The question is at which pressure the volume per atom of Rh (fcc) reaches 13.02 Å³, to within 0.02 Å³. Calculations with ABINIT at the LDA level are used to answer it. Calculations are, however, available only at 0, 3, 6 and 9 GPa, so the answer must be drawn from these settings alone.

Starting at 3 GPa, one obtains 13.13 Å³. Because pressure lowers the volume per atom, a value that is too high indicates which side of the range to explore. The next run, at 9 GPa, yields 12.91 Å³. A linear estimate from the last two points places the target near 6.0 GPa, so the next run is at 6 GPa, the closest setting available. It gives 13.02 Å³. With the target met to within the tolerance, nothing further is required.